The following runs, performed with PBEsol in VASP, seek the biaxial strain in the (111) plane that brings the Fermi velocity of MnTe (zinc blende) to 1.923 ×10⁵ m/s, with a tolerance of 0.020 ×10⁵ m/s. Calculations are available only at the following settings: -1.5, -0.75, 0, +0.75 and +1.5 %.

Starting at 0 %, the value obtained is 2.023 ×10⁵ m/s. As the result exceeds the target and the direction of change is not yet known, a further run follows at +0.75 %, giving 1.925 ×10⁵ m/s. The result is within the tolerance, so no further run is needed. In total, two runs were made.